Goal: a Young's modulus of 167.05 GPa, within 40.00 GPa, among 12 elemental crystals. The Young's modulus comes from GFN1-xTB calculations in tblite, one candidate at a time. Earlier calculations already give the volume per atom for every candidate. These values are collected in the following table.

```
candidate  structure  volume per atom (Å³)
Pd               hcp                  15.9
C               R-3m                   8.6
Ge              Ia-3                  22.6
Ru               fcc                  14.1
Ge          P4_32_12                  22.4
C             I4/mmm                   5.9
Ir               hcp                  15.4
Ge               R-3                  22.4
Ti               hcp                  18.3
Rh               hcp                  14.4
C            diamond                   5.6
Ru               hcp                  14.1
```

For elemental crystals, earlier results suggest that a larger volume per atom mostly goes with a lower Young's modulus, and the choice of candidates follows this.

1. The first candidate is Ge (Ia-3), and its Young's modulus comes out as 85.01 GPa.
2. That is too low, so the next candidate should have a smaller volume per atom: Ge (P4_32_12), with 22.4 Å³. It gives 94.55 GPa.
3. The value falls short, so I move to Ti, where the volume per atom is smaller (18.3 Å³). It gives 149.40 GPa.

With this, the crystal that meets the target of 167.05 GPa is found, and the search ends.